## Biaxial strain in the (001) plane needed to reach a target density of states near the Fermi level in TaVMoSi6 (P2)

The task is to find the biaxial strain in the (001) plane at which TaVMoSi6 (P2) has a density of states near the Fermi level of 0.356 states/eV per atom, to within 0.005 states/eV per atom. The calculations use PBE in SIESTA 5.4.2. For this question, results exist at -2.4, -1.2, 0, +1.2 and +2.4 % only.

We begin at 0 %, where the calculation gives 0.408 states/eV per atom. This is too high, and with only one run it is not yet clear which way to go. A second run is therefore made at -2.4 %, giving 0.354 states/eV per atom. The value is within the tolerance, which completes the search after two runs.